## Which biaxial strain in the (001) plane gives BaSrTiPbO6 (Pmm2) the band gap we want?

At which biaxial strain in the (001) plane does the band gap of BaSrTiPbO6 (Pmm2) reach 1.107 eV, within 0.010 eV? We answer this with PBE calculations in CP2K 2026.2. Before these calculations, all structures were relaxed with r2SCAN. In this exercise, calculations are limited to 0, +0.8, +1.6 and +2.4 %.

We start at 0 % and get 1.304 eV. Our first run sat at the end of the range of settings, and its value came out too high. Only settings on one side remain, so we try +1.6 % next, which gives 1.107 eV. That meets the target of 1.107 eV within the tolerance, and the search ends.